## GaN (zinc blende): finding the strain along [110] under uniaxial stress that gives a chosen density

The aim here is to find the strain along [110] under uniaxial stress that gives GaN (zinc blende) a density of 6.073 g/cm³, within 0.005 g/cm³. I ran the calculations with CAM-B3LYP in VASP. Runs can be done at -1.6, -0.8, 0, +0.8 and +1.6 % and at no other setting.

At 0 %, the first run gave 6.098 g/cm³. The current value is too high. Stretching a crystal usually lowers its density, so I chose +0.8 % as the next setting. It gave 6.074 g/cm³. Since this lies within the tolerance, no further runs were needed. The search took two runs in total.